For LaInAg2 (Heusler), the biaxial strain in the (110) plane is sought at which a Fermi velocity of 5.91 ×10⁵ m/s is obtained, with a tolerance of 0.02 ×10⁵ m/s. All runs were carried out with PBE in VASP. The set of settings for which runs are possible is limited to 0, +0.75, +1.5 and +2.25 %.

At 0 %, a value of 6.19 ×10⁵ m/s is obtained.

A value that was too high was obtained at the extreme setting used first, so that only one side of the range was left to be searched. The calculation with +1.5 % gave 5.92 ×10⁵ m/s.

This meets the target: at +1.5 %, 5.92 ×10⁵ m/s is obtained.